### Screening crystals of space group P-1 by band gap

Among 10 crystals of space group P-1, one with a band gap of 2.5 eV, within 0.2 eV, is wanted. The calculations are done with LDA in CP2K, candidate by candidate.

For each candidate we already have the volume per atom from previous calculations:

| candidate | volume per atom (Å³) |
|---|---|
| As3H5O10 | 9.592 |
| Si5Pb | 21.825 |
| Na2ZnSnO4 | 10.945 |
| YScIn2N4 | 12.411 |
| CoCuP4 | 13.934 |
| AsP2H5O10 | 9.194 |
| MnSb2F12 | 12.671 |
| Zn2AsO5 | 11.831 |
| NiSb2F12 | 11.925 |
| P3H5O10 | 8.728 |

We can narrow the search with a trend seen in earlier results for crystals of space group P-1: those with a larger volume per atom mostly have a smaller band gap. A first calculation for MnSb2F12 gives 0.6 eV. That is too low. Moving to a smaller volume per atom, we take P3H5O10, whose volume per atom is 8.728 Å³. Its result is 5.7 eV. Drawing a straight line through the previous two points, the target should be near a volume per atom of 11.202 Å³. The nearest remaining candidate is Na2ZnSnO4, at 10.945 Å³, which gives 2.0 eV. From a linear estimate, a volume per atom of about 10.645 Å³ should hit the target. Of the remaining crystals, As3H5O10 is closest at 9.592 Å³, and its result is 3.7 eV. The search ends without finding the crystal. As the rule guiding the search and the results so far suggest, its volume per atom should be between 9.592 Å³ and 10.945 Å³. No candidate that has not yet been tried lies in this interval. Of the crystals computed, Na2ZnSnO4 gave the closest value, 2.0 eV.